Which of 11 crystals that contain indium has a Young's modulus of 91 GPa, within 7 GPa? The Young's modulus is calculated for one candidate at a time with PET-OMat-S in UPET. For each candidate, earlier calculations provide the formation energy:

\begin{tabular}{lrr}
\hline
candidate & structure & formation energy (eV/atom) \\
\hline
Al2GaIn2Sb5 & Imm2 & -0.122 \\
Al3Ga4InAs8 & Pm & -0.365 \\
In8CoCuPd2 & I4/mmm & -0.186 \\
Sc2AlInN4 & Cm & -1.131 \\
GaIn4Sb3As2 & Cm & -0.159 \\
Al5In4Ni6 & R3 & -0.368 \\
ScIn2N3 & Immm & -0.442 \\
Ga4In4Bi3SbAs4 & R3m & -0.128 \\
Y2ScInN4 & R3m & -1.293 \\
Y3AlInN5 & R3m & -1.156 \\
InFe2Co4Si & R-3m & -0.152 \\
\hline
\end{tabular}

Among crystals that contain indium, a higher formation energy has mostly gone with a lower Young's modulus in earlier results, and the search uses this as a guide. For Y2ScInN4, the first candidate, the result is 236 GPa. This is too high, so a crystal with a higher formation energy comes next: Al5In4Ni6, whose formation energy is -0.368 eV/atom. It gives 163 GPa. For Al2GaIn2Sb5, chosen for its higher formation energy of -0.122 eV/atom after a result that was too high, the calculation gives 58 GPa. According to a straight line through the last two results, the target corresponds to a formation energy near -0.199 eV/atom. In8CoCuPd2, whose formation energy of -0.186 eV/atom is closest among those left, yields 63 GPa. This is too low, so a crystal with a lower formation energy comes next: Al3Ga4InAs8, whose formation energy is -0.365 eV/atom. It gives 91 GPa. The target of 91 GPa is met within the tolerance by this crystal, and no further candidates are needed.